Calculations with HSE06@PBE in GPAW 26.7.0 are used to search 12 films that contain yttrium for one with an ionisation energy of 7.59 eV, within 0.10 eV. Only one candidate is calculated at a time. All structures used here had been relaxed beforehand, with PBEsol.

The following values of the band gap are available from earlier calculations.

```
candidate,crystal structure,film,band gap (eV)
YN(001),rock salt,12.1 Å,1.3
YAl2N3(110),Cmc2_1,10.0 Å,3.1
Na3YCl6(11-20),R-3,10.5 Å,5.9
YNbO4(010),C2/c,16.4 Å,5.3
YGaO3(001),C2/m,18.1 Å,3.3
Y3GaO6(0001),–,"10 Å, Ga at the surface",5.5
LaLuY2O6(11-20),P3m1,5.5 Å,4.1
Y2SO2(11-20),P-3m1,7.5 Å,3.8
YIn3O6(0001),–,"10 Å, Y at the surface",3.3
NaYSO(11-20),P3m1,4.2 Å,3.8
Y2Si2O7(110),C2/m,5.4 Å,5.4
Y2O3(0001),P-3m1,5.8 Å,5.6
```

Among films that contain yttrium, a larger band gap has mostly been found to go with a higher ionisation energy. The choice of candidates is guided accordingly.

For YN(001), taken first, the ionisation energy comes out as 3.93 eV. The value lies below the target. A candidate with a larger band gap is therefore needed, and LaLuY2O6(11-20), with 4.1 eV, is calculated, giving 5.30 eV. This is too low, so a crystal with a larger band gap is taken next: Na3YCl6(11-20), whose band gap is 5.9 eV. It gives 8.05 eV. A straight-line estimate gives a band gap of approximately 5.6 eV for the target. Of the candidates left, Y2O3(0001) lies nearest, at 5.6 eV, and a value of 7.59 eV is found. The crystal sought has thus been found, after four runs.